# Selecting from oxygen vacancies by defect formation energy

Which of 13 oxygen vacancies has a defect formation energy of 5.9 eV, within 0.1 eV? To find out, we calculate the defect formation energy of one candidate after another with PBE in VASP.

The following table lists the maximum shift of a host atom of each candidate, taken from earlier calculations.

| candidate | crystal structure | defect | max. shift of a host atom (Å) |
|---|---|---|---|
| Ca4Al6O13 | I-43m | O vacancy (4-fold site), cell of 45 atoms | 0.13 |
| Mg2Zn3CdO6 | Cm | O vacancy (site 6 of 6), cell of 23 atoms | 0.14 |
| MgO | wurtzite | O vacancy, +2.25% biaxial strain in the (0001) plane, cell of 35 atoms | 0.10 |
| YZnAsO | P4/nmm | O vacancy, cell of 31 atoms | 0.05 |
| Sr2TiTaO6 | P4/mmm | O vacancy (next to 1 Ta and 1 Ti), cell of 29 atoms | 0.15 |
| TeO2 | P4_32_12 | O vacancy, cell of 23 atoms | 0.23 |
| Mg7ZnO8 | C2/m | O vacancy (site 1 of 4), cell of 31 atoms | 0.02 |
| Ga4GeO8 | C2/m | O vacancy (next to 2 Ga and 1 Ge), cell of 25 atoms | 0.19 |
| Ga3InO6 | Cm | O vacancy (site 5 of 6), cell of 29 atoms | 0.37 |
| ZnIn4CdO8 | F-43m | O vacancy (next to 3 In and 1 Zn), cell of 27 atoms | 0.50 |
| Mg2SiGeO6 | Cm | O vacancy (next to 2 Ge, 1 Mg and 1 Si), cell of 29 atoms | 1.12 |
| ZnCdO2 | R3m | O vacancy (next to 1 Cd and 3 Zn), cell of 27 atoms | 0.43 |
| Cs3As5O9 | P31m | O vacancy (2-fold site), cell of 33 atoms | 0.29 |

Since earlier results for oxygen vacancies show that a larger maximum shift of a host atom mostly goes with a lower defect formation energy, the maximum shift of a host atom serves as a guide in this search.

For the O vacancy in Mg2Zn3CdO6, the first crystal calculated, the result is 4.4 eV.

Since the value is too low, the next candidate is the O vacancy in YZnAsO, with a smaller maximum shift of a host atom of 0.05 Å. Its result is 6.1 eV.

That is above the target, so we choose the O vacancy in MgO, whose maximum shift of a host atom of 0.10 Å is larger. It gives 6.2 eV.

This does not follow the rule of thumb: the O vacancy in MgO takes the result away from the target. Other factors besides the maximum shift of a host atom play a part, and the search goes on. To bring the value down, we go to a larger maximum shift of a host atom. The candidate the O vacancy in Ca4Al6O13, at 0.13 Å, gives 5.9 eV.

Since this is within the tolerance of the target, no further crystals need to be examined.